My goal was to find, among 15 crystals that contain sulfur, one whose density comes to 7.3 g/cm³ within 0.2 g/cm³. I ran GFN1-xTB calculations in tblite 0.8.0 for one candidate at a time.

The table below gives the mean atomic mass of each candidate, known before the search.

```
candidate          mean atomic mass (u)
WMo4S10 (Cm)                      59.22
Nb5TeSeS2 (Cm)                    81.69
NbMo2Se3S3 (P3m1)                 68.66
W2Se3S (Pmn2_1)                  106.11
W4TeS7 (P3m1)                     90.62
VW2MoS8 (Pmm2)                    64.25
W4Se3S5 (Cm)                      94.38
NbW3SeS7 (Pm)                     78.98
NbW3S8 (Pmm2)                     75.08
ZrWSe3S (P3m1)                    90.67
Zr4Se5S3 (P1)                     71.33
W2Mo2SeS7 (Cm)                    71.91
ZrS2 (P2_1/c)                     51.78
NbMoS3 (P2_1/m)                   57.01
W4Se7S (Cm)                      110.02
```

The choice was guided by earlier results on crystals that contain sulfur: those with a higher mean atomic mass mostly also have a higher density.

1. The first candidate was NbMoS3. Its density is 5.5 g/cm³.
2. Too low. Next I took NbW3S8, whose mean atomic mass is higher (75.08 u), and got 7.4 g/cm³.

That makes this the crystal I was after, matching 7.3 g/cm³ closely enough.